The task is to find which of 13 crystals of four elements has a band gap of 4.58 eV, within 0.09 eV. The band gap is calculated for one candidate at a time, with revTPSS in VASP. The crystal structures had been relaxed with PBE before these calculations.

For every candidate, the mean atomic mass is already known. It is given in the table below.

| candidate | structure | mean atomic mass (u) |
|---|---|---|
| CsHfCuN2 | P-4m2 | 80.59 |
| AlInBiP | Pmm2 | 95.44 |
| KScTi2O6 | P4/mmm | 27.58 |
| ScAuTeS | R3m | 100.40 |
| ZrHfCN | R3m | 73.93 |
| HfTiV2O8 | Pm | 38.02 |
| ScAl2InN4 | Cm | 33.72 |
| HfNbPb2O6 | Pmm2 | 78.18 |
| MnFeCo3Ni3 | P-4m2 | 57.96 |
| Na2ZrMoO6 | R3 | 32.91 |
| Bi2Sb2Te3Se3 | Pm | 128.12 |
| In6IrSi2O8 | Fm-3m | 62.66 |
| YAlSi2O7 | C2/m | 25.82 |

Within crystals of four elements, the band gap is mostly smaller where the mean atomic mass is higher. This rule from earlier results directs the search.

The first run is for HfTiV2O8. It gives 0.32 eV. This is below the target. The next crystal is YAlSi2O7, whose mean atomic mass of 25.82 u is lower. It gives 4.64 eV. The result matches the target of 4.58 eV within the tolerance. The search ends with this crystal.